# Exercise: tuning the density of W2MoO9 (Cmmm) through the biaxial strain in the (010) plane

Our target is a density of 5.96 g/cm³ for W2MoO9 (Cmmm), with a tolerance of 0.03 g/cm³. The quantity to vary is the biaxial strain in the (010) plane. Calculations are done with PBEsol in VASP. The calculations are limited to the settings -4.5, -3, -1.5 and 0 %.

We begin at -1.5 %. The result is 5.74 g/cm³. We have a value that is too low. It is known that stretching a crystal usually lowers its density. That points the search toward -3 %. With -3 % we obtain 5.89 g/cm³. That step was in the right direction, but too short. The next run is at -4.5 %. It yields 6.05 g/cm³. We cannot hit 5.96 g/cm³ with any available setting. The two neighbours -4.5 % and -3 % bracket it, but both fall outside the tolerance. The closer one is -3 %, which gives 5.89 g/cm³. By linear interpolation, the target corresponds to about -3.7 %.